To find out which strain along [100] under uniaxial stress gives Si2Ge3SnN8 (Pm) a band gap of 2.26 eV, within 0.01 eV, we carry out a series of PBE+D3(BJ) calculations in CP2K 2026.2. The geometries used here come from an earlier relaxation with PBEsol. Calculations are available only at the following settings: 0, +0.8, +1.6 and +2.4 %.

We begin at 0 % and obtain 2.34 eV.

Starting at the limit of the range, the first run gave too high a value. The remaining settings all lie on one side of it. Of these, +1.6 % comes next. Its run gives 2.27 eV.

Since this agrees with 2.26 eV within the tolerance, the search is complete after two runs.